The goal is a crystal with a shear modulus of 36.2 GPa, within 2.0 GPa, from among 8 crystals that contain aluminium. Each candidate is computed separately using SevenNet-0 in SevenNet. Values of the formation energy from earlier calculations are given below for all candidates.

| candidate | structure | formation energy (eV/atom) |
|---|---|---|
| AlGa2F9 | P-3m1 | −2.87 |
| AlIn5P6 | Cm | −0.28 |
| Al2Cd3O6 | R3m | −1.74 |
| Zr4AlPb | P-6m2 | −0.25 |
| Al4As3P | Amm2 | −0.53 |
| Zr4AlGeC2 | P-6m2 | −0.75 |
| TiAl12 | Im-3 | −0.14 |
| YAlN2 | P4/mmm | −1.09 |

In earlier results for crystals that contain aluminium, the formation energy and the shear modulus mostly move in opposite directions: a higher formation energy comes with a lower shear modulus. The search uses this. YAlN2 is calculated first and gives a shear modulus of 99.3 GPa. The value lies above the target. Next comes Zr4AlPb, which has a higher formation energy, namely −0.25 eV/atom, and gives 16.4 GPa. A linear estimate places the target at a formation energy of about −0.45 eV/atom. Among those not yet calculated, Al4As3P comes closest with −0.53 eV/atom. It yields 36.7 GPa. The result matches the target of 36.2 GPa within the tolerance. This crystal is the one looked for.